Which pressure puts the lattice parameter a of Ti (P6/mmm) where I want it

Goal: a lattice parameter a of 4.4488 Å for Ti (P6/mmm), within 0.0090 Å, by tuning the pressure. Calculations: PET-OMAD-S in UPET. For this, I am restricted to runs at 0, 2, 4 and 8 GPa.

At 0 GPa the result is 4.5167 Å. So far the result is too high. I know that pressure usually shortens the lattice parameters, so the next setting to try was 2 GPa. It gave 4.4911 Å. The last two runs, joined by a straight line, point to about 5.3 GPa. The closest I can take is 4 GPa, which gives 4.4662 Å. The last step went the right way but not far enough, so I went further, to 8 GPa. It gives 4.4208 Å. End of search, no setting found. The results for the neighbouring settings 4 GPa and 8 GPa bracket 4.4488 Å, yet both miss the tolerance. Best is 4 GPa, giving 4.4662 Å. By linear interpolation the target would sit near 5.5 GPa.